Question: at which strain along [100] under uniaxial stress does Mo2Si3Ge (Amm2) reach a volume per atom of 13.95 Å³, to within 0.01 Å³? The answer comes from r2SCAN calculations run in VASP. Keep in mind that results exist only at -0.8, 0, +0.8 and +1.6 %.

The first run, at −0.8 %, gives 13.71 Å³. The value so far is too low. Since stretching a crystal usually gives it more volume, the next setting to try is +0.8 %, which gives 13.87 Å³.

Drawing a straight line through the last two results puts the target near +1.60 %. The nearest setting we can use is +1.6 %, with a result of 13.96 Å³. This is close enough to the target of 13.95 Å³, and the search ends after three runs.